We look for a crystal among 11 crystals that contain tellurium whose effective electron mass is 0.55 mₑ, to within 0.02 mₑ. Each candidate is calculated in turn, using PBE in GPAW. The table below gives the band gap of each candidate, taken from earlier calculations.

```
candidate    structure  band gap (eV)
Mg6TeS5           P3m1          1.312
Si2TeS3             C2          2.154
Mg2Zn3Te4S          Cm          1.504
ZnCd3Te4          P3m1          0.621
KInTe2          I4/mcm          1.016
Ba3PbTe4         Pm-3m          1.148
Cs4TeSe5            Cm          0.772
Zn2CdHgTe4       P-42m          0.346
Na2Bi2Te3Se       Imm2          0.431
Ge2PbTe3         P-3m1          0.512
LiCuAgTeS3I         P1          1.043
```

Among crystals that contain tellurium, a larger band gap mostly goes with a larger effective electron mass. The search uses this rule to choose the next candidate.

Candidate one is Ba3PbTe4. Its calculated effective electron mass is 0.18 mₑ.

Too low, so we move to a larger band gap. The candidate is Si2TeS3, at 2.154 eV. The calculation yields 0.53 mₑ.

This crystal fulfils the target of 0.55 mₑ. The search is complete.